The aim is to find the biaxial strain in the (0001) plane at which Al2AsP (R3m) has an in-plane stress of -1.02 GPa, within 0.20 GPa. Each run is an r2SCAN calculation in GPAW. The available settings are -1, -0.5, +0.5 and +1 %, and runs at any other setting are not possible.

Run 1, at +0.5 %: 0.93 GPa.

The search moves to -0.5 %, because the value is too high and more stretching needs more tensile stress. At -0.5 % the result is -0.94 GPa.

This is within the tolerance, and the search ends after two runs.